Finding the share of O replaced by N that gives TiGeO4 (Cmmm) a chosen lattice parameter c

The question now is at which share of O replaced by N the lattice parameter c of TiGeO4 (Cmmm) reaches 2.9018 Å, to within 0.0010 Å. I answer it with r2SCAN calculations in VASP 6.6.1. My calculations are limited to the following settings: 0, 6.25, 12.5 and 25 %.

Starting at 12.5 %, I find 2.9120 Å. So far the result is too high, but one point alone does not show the direction. At 25 % I obtain 2.9317 Å. A linear estimate based on the last two runs points to about 6.0 %. At 6.25 %, the nearest available setting, the result is 2.9064 Å. If the value changed linearly, the target would be reached at about 2.8 %. The closest available setting is 0 %. It gives 2.9021 Å. That is within the tolerance, so I stop here.